**Share of Si replaced by Sn as a means of setting the lattice parameter c of Si3GeO8 (P3)**

For Si3GeO8 (P3), the question is which share of Si replaced by Sn brings the lattice parameter c to 9.2780 Å, within 0.0700 Å. This is answered by calculations with PBE in VASP. Runs are limited to 0, 33.3, 66.7 and 100 %, and no intermediate settings are available.

Starting at 66.7 %, we obtain 9.6283 Å. Because this is above the target and one run cannot show the trend, a second run at 0 % is needed. It yields 8.7880 Å.

The last two results define a straight line that meets the target at about 39 %. At 33.3 %, the nearest setting available, the value is 9.2594 Å. This value, 9.2594 Å at 33.3 %, meets the target of 9.2780 Å, so three runs were sufficient.